Using LDA in VASP, we calculate the maximum zone-centre phonon frequency without LO shift of 11 crystals of space group P4/mmm one by one until a value of 121 cm⁻¹, within 30 cm⁻¹, is found.

As a starting point, earlier calculations supply the volume per atom of each candidate, summarised below.

```
candidate	volume per atom (Å³)
NiCu2Hg	12.80
NaTaSO2	14.93
W3MoO12	13.56
TiAlRu2	13.39
La2GaInO6	12.50
InAg	19.06
Ga2Cu	14.54
Zr2CN	12.09
Ta3Mo	16.68
Sr2ZrPbO6	14.21
Ca2ScTaO6	12.50
```

Earlier results for crystals of space group P4/mmm show that those with a larger volume per atom mostly have a lower maximum zone-centre phonon frequency without LO shift. We use this to guide the choice among the candidates.

1. The first candidate is La2GaInO6. Its maximum zone-centre phonon frequency without LO shift is 843 cm⁻¹.
2. Too high. Following the rule of thumb, we move to a larger volume per atom and calculate Ta3Mo (16.68 Å³), which gives 206 cm⁻¹.
3. This is too high, so the next candidate should have a larger volume per atom. We take InAg, with a volume per atom of 19.06 Å³, and obtain 133 cm⁻¹.

The result agrees with the target within the tolerance, so the search ends with this crystal.